We look for the thickness of a film with (10-10) faces at which ZnSe (wurtzite) has a minimum direct gap of 2.37 eV. A deviation of up to 0.03 eV is accepted. Each run is an r2SCAN calculation with VASP 6.6.1. Runs are only possible at 3.5, 7, 10.5 and 14 Å.

The first run, at 10.5 Å, gives 2.24 eV. This is too low. One run does not show which way to go, so we try 7 Å next. It gives 2.37 eV. The result falls within the tolerance. The search is done, with two runs in total.